Out of 12 crystals that contain niobium, which one has a density of states near the Fermi level of 1.0 states/eV per atom within 0.1 states/eV per atom? Candidates are calculated one at a time with vdW-DF-cx in SIESTA to answer this. Earlier calculations already give the volume per atom for every candidate, as listed here:

```
candidate                   volume per atom (Å³)
NbPtIrMo5 (Pmm2)                           15.56
NbNiS4 (P-6m2)                             17.50
TiNbB (P3m1)                               14.11
BaNbO3 (cubic perovskite)                  13.71
NaLiNbO2 (P3m1)                            12.74
NbSi2 (I4/mmm)                             14.71
NbN (WC type)                              10.78
CsNbSe3 (cubic perovskite)                 27.21
TaNbP2 (P4/mmm)                            16.05
NbTeSe (P6_3mc)                            24.59
Zr2Ti2NbN5 (Immm)                          10.76
TaNbC2 (R-3m)                              11.09
```

Among crystals that contain niobium, earlier results indicate that a larger volume per atom usually goes with a higher density of states near the Fermi level. That trend is used to guide the search.

The first candidate is TaNbC2, and its density of states near the Fermi level comes out at 0.3 states/eV per atom.

The result is too low, so a crystal whose volume per atom is larger comes next. That is NbTeSe (24.59 Å³), which gives 1.0 states/eV per atom.

This is the one we were after, which ends the search after two runs.